A target lattice parameter a of 3.71 Å, with a tolerance of 0.01 Å, is set for CoRuSi4 (P4/mmm). The required pressure is located by calculations with PBE in VASP 6.6.1. No settings other than 0, 4, 8, 12 and 16 GPa can be used for runs.

At 0 GPa, a value of 3.74 Å is obtained in the first run. The value obtained so far is too high. Since pressure usually shortens the lattice parameters, 4 GPa was run next, and 3.71 Å was obtained. The tolerance is met, and the search is concluded after two runs.